## Search among crystals of two elements for a given density

Which of 13 crystals of two elements comes to a density of 3.07 g/cm³, within 0.40 g/cm³? Calculations with LDA in GPAW 26.7.0, made one candidate at a time, answer this.

The search draws on the known mean atomic mass of each candidate, given in this table.

| candidate | structure | mean atomic mass (u) |
|---|---|---|
| AlAg | P-3m1 | 67.43 |
| NbIr | Pmma | 142.56 |
| Cu3Pt | I4/mmm | 96.43 |
| NaC12 | P6/mmm | 12.86 |
| Ni4B3 | C2/c | 38.17 |
| TaGa | Cmmm | 125.34 |
| ReB3 | R-3m | 54.66 |
| TiPt | CsCl type | 121.47 |
| NaPt2 | cubic Laves | 137.72 |
| SiGe3 | P-4m2 | 61.49 |
| RhPb | R-3m | 155.06 |
| LiF | CsCl type | 12.97 |
| Nb3C2 | P-3m1 | 60.55 |

Among crystals of two elements, a higher mean atomic mass has mostly gone with a higher density in earlier results. This guided the choice of candidates.

A first calculation for AlAg gave 7.07 g/cm³.

With the result too high, a lower mean atomic mass was called for, and LiF (12.97 u) came next, giving 2.81 g/cm³.

Its value matches the target of 3.07 g/cm³ within the tolerance, so this is the crystal I was looking for.